Calculations with PBE, performed in CP2K, are used to determine the biaxial strain in the (10-10) plane at which Ta2NbN3 (P-6) attains an in-plane stress of 5.2 GPa, to within 1.0 GPa. The set of settings at which calculations were possible is limited to -2, -1, +1 and +2 %.

The search begins at -2 %, where the value obtained is -12.9 GPa. Given that the present result is too low, and given that more stretching needs more tensile stress, the appropriate next setting is +1 %. It gives 5.9 GPa. The target is thus reached within the tolerance, and the search ends here. An interpolation between the runs places the exact value of 5.2 GPa at approximately +0.89 %.